Finding the share of Si replaced by Ge that gives CuPdSi4 (R-3m) a chosen maximum zone-centre vibration frequency

The aim is to find the share of Si replaced by Ge that gives CuPdSi4 (R-3m) a maximum zone-centre vibration frequency of 311 cm⁻¹, to within 6 cm⁻¹. Runs with PET-OMat-S in UPET settle the question. Runs are available only at the following settings: 25, 50, 75 and 100 %.

Starting at 100 %, the calculation gives 182 cm⁻¹.

The search started at one end of the range of settings. That first value was too low, so the search has to head the other way. Trying 75 % gives 248 cm⁻¹.

Drawing a straight line through the last two results puts the target near 51 %. The closest setting on offer is 50 %, and it gives 281 cm⁻¹.

A linear estimate from the last two runs points to about 27 %. The run is made at 25 %, the nearest available setting, and yields 307 cm⁻¹.

That falls within the tolerance, which completes the search in four runs.